This search goes through 9 crystals of space group Pmm2 to find one with a volume per atom of 30.75 Å³ within 0.70 Å³. Candidates are calculated one by one using SCAN in VASP.

The following table gives the known mean atomic mass for each candidate.

```
candidate  mean atomic mass (u)
Ta3CN2                    97.15
CdHgTeSe                 129.89
ZrMoSi2                   60.84
MgHgTeSe                 107.87
BaSrTi2O6                 41.67
Ta2SiC                   100.50
TiPbBi2O6                 76.90
La2WMoN6                  64.17
ZnHgSeS                   94.25
```

Earlier results for crystals of space group Pmm2 show that those with a higher mean atomic mass mostly have a larger volume per atom. We use this to guide the choice.

First we calculate BaSrTi2O6 and get 12.42 Å³. We are below the target. The next crystal, MgHgTeSe, has a higher mean atomic mass (107.87 u) and gives 30.58 Å³. This is the crystal we were looking for, so the search stops here.